The aim is to find which of 17 crystals that contain yttrium has a maximum zone-centre phonon frequency without LO shift of 3674 cm⁻¹, to within 30 cm⁻¹. The maximum zone-centre phonon frequency without LO shift is calculated for one candidate at a time with MACE-MPA-0 in MACE 0.3.16.

The mean nearest-neighbour distance of each candidate is known from earlier calculations and is listed below.

| candidate | structure | mean nearest-neighbour distance (Å) |
|---|---|---|
| Y4GaAgHg2 | R-3m | 3.154 |
| LaY2Sc3O9 | Cm | 2.142 |
| YSc2GaN4 | I4/mmm | 2.190 |
| La2YAlO6 | P4/mmm | 2.122 |
| LiYTeO | P3m1 | 2.192 |
| LaYH6O6 | P-6 | 1.193 |
| Y2ScTiO6 | I4/m | 2.064 |
| YGaO3 | cubic perovskite | 2.080 |
| NaLiY2Se4 | C2/m | 2.894 |
| YIn3N4 | Cmmm | 2.361 |
| YGaBi2 | P3m1 | 2.872 |
| YAsO3 | R3m | 1.904 |
| YTlGe | Cmcm | 3.026 |
| YScAl2N4 | Pm | 1.963 |
| LaYTaNbO8 | P2 | 2.006 |
| YGaN2 | R-3m | 2.270 |
| RbYTiO4 | I4mm | 2.167 |

Among crystals that contain yttrium, a larger mean nearest-neighbour distance has mostly gone with a lower maximum zone-centre phonon frequency without LO shift in earlier results. This trend is used to choose which candidate to try.

YGaO3 is taken first, and its maximum zone-centre phonon frequency without LO shift is 700 cm⁻¹. The value falls short of the target, so the next candidate should have a smaller mean nearest-neighbour distance. LaYH6O6, at 1.193 Å, gives 3686 cm⁻¹. With this the search is complete after two runs: this is the crystal required.